Search among crystals that contain oxygen for a target density

Among 14 crystals that contain oxygen, we looked for a density of 5.70 g/cm³ to within 0.20 g/cm³, calculating one candidate at a time with LDA in Quantum ESPRESSO. For each candidate, the mean atomic mass was known beforehand:

| candidate | mean atomic mass (u) |
|---|---|
| HfO2 (P2_1/c) | 70 |
| V2GaO4 (spinel) | 34 |
| BaSrMo2O8 (I-4) | 45 |
| Li2HfO3 (C2/m) | 40 |
| Pb2SeSO6 (Pm) | 62 |
| Ca2Ti2O5 (P4/mmm) | 28 |
| ZnAlInO4 (R3m) | 39 |
| BaSrHf2O6 (Fm-3m) | 68 |
| MgSiO3 (R-3) | 20 |
| Sr2MgWO6 (I4/m) | 48 |
| MgO2 (Pa-3) | 19 |
| BaSr2Ti3O9 (P-3m1) | 40 |
| HfSiO4 (I-4m2) | 45 |
| HfSiO4 (I4_1/a) | 45 |

The choice followed earlier results for crystals that contain oxygen, in which a higher mean atomic mass was mostly accompanied by a higher density.

We started with HfSiO4 (I-4m2), which gave 6.91 g/cm³. This was too high, so a crystal with a lower mean atomic mass came next: V2GaO4, whose mean atomic mass is 34 u. It gave 5.83 g/cm³. This crystal met 5.70 g/cm³, which ended the search after two runs.